Our task is to find, among 12 crystals of space group I-4, a crystal with a minimum direct gap of 6.23 eV, within 0.20 eV. Each candidate gets its own MS2 calculation in GPAW. Before these calculations, we relax the crystal structures with a different method, r2SCAN. We start with what we have, the mean atomic mass of every candidate:

\begin{tabular}{lr}
\hline
candidate & mean atomic mass (u) \\
\hline
Na2HgI4 & 108 \\
BPO4 & 18 \\
Li2HgI4 & 103 \\
VBO4 & 21 \\
GaPO4 & 27 \\
AlGaAg2Se4 & 79 \\
AlGaAg2Te4 & 103 \\
Al2CuAgTe4 & 92 \\
In2CuAgTe4 & 114 \\
AlGaAg2S4 & 55 \\
AlPO4 & 20 \\
Ag2HgI4 & 132 \\
\hline
\end{tabular}

For crystals of space group I-4, earlier results tell us something useful: when the mean atomic mass is higher, the minimum direct gap is mostly smaller. So we let the mean atomic mass steer the search.

We begin with AlGaAg2S4 and get 1.87 eV.

That lands too low. We choose BPO4, which has a lower mean atomic mass of 18 u, and get 8.34 eV.

A straight line through the last two results aims at a mean atomic mass near 30 u. So we run GaPO4, whose mean atomic mass of 27 u is the closest left, and get 5.52 eV.

If we draw a straight line through the last two points, the target sits near a mean atomic mass of 25 u. The closest remaining candidate is VBO4, at 21 u, and it gives 3.22 eV.

With VBO4, we move further from the target instead of closer. So mean atomic mass doesn't decide everything, and we go on. Since we're below the target, we try AlPO4, with its lower mean atomic mass of 20 u. It gives 6.28 eV.

That is the one we want, so we stop the search after five runs.